# Screening crystals of space group P-3m1 for a target basal-plane phonon-limited resistivity at 300 K

Among 17 crystals of space group P-3m1, we seek one with a basal-plane phonon-limited resistivity at 300 K of 26 μΩ cm (within 1 μΩ cm). Candidates are calculated singly, with PBEsol in the unnamed code, until one meets this.

For each candidate, the Drude plasma energy is already known from previous calculations. These values are collected below.

```
candidate,Drude plasma energy (eV)
AuRhSn2,6.8
NbAl2Ru3,3.7
ZrNb2C3,5.5
NbW2,7.8
LaAl2Ge2,4.4
CuAuSn2,7.8
Ag2AuSb,7.7
Zr2TaC2N,5.9
Al3Pt2,5.4
TiAl2Ru3,4.5
Zr2PC,3.7
Ti3C2,3.1
CaAl2Ga2,5.1
NiAgSn2,6.4
TiTaN2,5.0
ZrHf2C3,3.4
Ti2TaC2N,6.3
```

Within crystals of space group P-3m1, earlier calculations suggest that a higher Drude plasma energy usually comes with a lower basal-plane phonon-limited resistivity at 300 K. That tendency guides which candidate is tried next.

Starting with LaAl2Ge2, we obtain a basal-plane phonon-limited resistivity at 300 K of 16 μΩ cm. As the result lies below the target, the next choice is ZrHf2C3, with a lower Drude plasma energy of 3.4 eV. It gives 15 μΩ cm. This goes against the rule of thumb: ZrHf2C3 lies further from the target than before. Drude plasma energy is therefore not all that matters, and we carry on. Since the value falls short of the target, the next candidate should have a lower Drude plasma energy. This is Ti3C2, at 3.1 eV, which yields 26 μΩ cm. This is the crystal that was sought, so the search stops after three runs.